## Thickness of a film with (100) faces as a control parameter for the electron affinity of Zn5Se2S3 (C2)

For Zn5Se2S3 (C2), the thickness of a film with (100) faces required to bring the electron affinity to 4.28 eV, within 0.02 eV, was established by a series of LDA calculations with CP2K. Prior to these calculations, all structures were relaxed at the PBEsol level. No runs are possible at settings other than 4.3, 8.6, 13 and 17.3 Å.

At 4.3 Å, a value of 4.06 eV was obtained. The first run was performed at an end of the range of settings and fell short of the target. The remaining candidates therefore lay on one side only, and the calculation was repeated with 8.6 Å, giving 4.28 eV. With this value, the target is reproduced within the tolerance, and the search was terminated.